The target is a band gap of 3.1 eV, within 0.1 eV. The candidates are 10 crystals that contain germanium. Each run uses AM05 in Quantum ESPRESSO 7.5 on one candidate. The structures used here come from an earlier relaxation with r2SCAN.

The mean atomic mass is known for all candidates. The table lists it.

```
candidate        structure  mean atomic mass (u)
Si3Ge2O10             Imm2                    26
ZnAl2GeO6            P-6m2                    29
GeBi2Te4             I-4m2                   143
Y3GeN3O2              Fmm2                    46
HfGa4Si2GeO14           Cm                    37
GeO2                  Pbca                    35
TaGe2               P6_222                   109
SiGeO4              I4_1md                    27
PdGe           zinc blende                    90
Ge3Se4O2                P1                    63
```

Among crystals that contain germanium, a higher mean atomic mass mostly goes with a smaller band gap. The search uses this to pick candidates.

Candidate 1 is Y3GeN3O2, with a band gap of 2.2 eV.

The target is higher than this. A lower mean atomic mass is needed. Si3Ge2O10, with 26 u, yields 4.7 eV.

A linear estimate gives about 39 u for the mean atomic mass. Among the remaining crystals, HfGa4Si2GeO14 at 37 u is nearest. It gives 2.9 eV.

The straight line through the last two results points to a mean atomic mass of about 36 u. The next candidate is GeO2, at 35 u. Its value is 2.1 eV.

For GeO2, the value went the wrong way. The mean atomic mass alone does not decide the outcome. The search continues. Since the result lies below the target, SiGeO4 comes next, with a lower mean atomic mass of 27 u. Its value is 3.1 eV.

The tolerance is met. The search ends after five runs.